For Lu2ScInN4 (I-4m2), we look for the biaxial strain in the (110) plane at which the volume per atom comes to 12.34 Å³, allowing a deviation of 0.02 Å³. Each run uses MACE-MPA-0 in MACE 0.3.16. Calculations are available only at the following settings: -2.25, -1.5, -0.75 and 0 %.

A first calculation at -0.75 % returns 12.49 Å³.

Physics tells us that stretching a crystal usually gives it more volume. With the current value too high, the search moves to -2.25 %, which gives 12.22 Å³.

Next, a straight line through the two latest points suggests about -1.58 %. The nearest available choice, -1.5 %, yields 12.35 Å³.

We have reached the target of 12.34 Å³ within the tolerance, so we stop.